Searching films with (001) faces that contain oxygen for a target ionisation energy

Among 15 films with (001) faces that contain oxygen, we search for an ionisation energy of 7.53 eV, with a tolerance of 0.10 eV. The ionisation energy is calculated for one candidate after another, with HSE06@PBE in GPAW. Before these calculations, the structures had been relaxed with a different method, PBE.

For each candidate, the band gap is already known from earlier calculations. The table shows these values.

\begin{tabular}{lrrr}
\hline
candidate & crystal structure & film & band gap (eV) \\
\hline
ZnO(001) & rock salt & 4.3 Å & 2.4 \\
HfO2(001) & P2\_1/c & 5.2 Å & 6.1 \\
ZrSO(001) & P2\_13 & 5.7 Å & 3.5 \\
CaWO4(001) & I4\_1/a & 5.8 Å & 6.1 \\
Mg2ZnO3(001) & Immm & 9.1 Å & 3.0 \\
MgGeO3(001) & C2/m & 11.9 Å & 4.2 \\
Hf2Ge3O10(001) & – & 7 Å, Hf at the surface & 3.0 \\
PbCO3(001) & Pnma & 8.6 Å & 5.0 \\
LuTaO4(001) & P2/c & 7.9 Å & 5.0 \\
ZrO2(001) & I4\_1/amd & 13.5 Å & 5.0 \\
KSeClO3(001) & – & 7 Å, Se at the surface & 2.3 \\
Ag2CO3(001) & P2\_1/m & 15.0 Å & 2.1 \\
ZnWO4(001) & P2/c & 7.5 Å & 4.6 \\
ZrHfO4(001) & P2\_1/c & 8.1 Å & 5.1 \\
AlPO4(001) & P2\_1 & 4.5 Å & 7.4 \\
\hline
\end{tabular}

Among films with (001) faces that contain oxygen, a larger band gap mostly goes with a higher ionisation energy. This is known from earlier results. It guided my choice.

We start with ZrO2(001). The result is 7.14 eV.

This is too low. So we pick a crystal with a larger band gap: ZrHfO4(001), with 5.1 eV. It gives 7.54 eV.

The value is close enough to 7.53 eV. This crystal is the answer.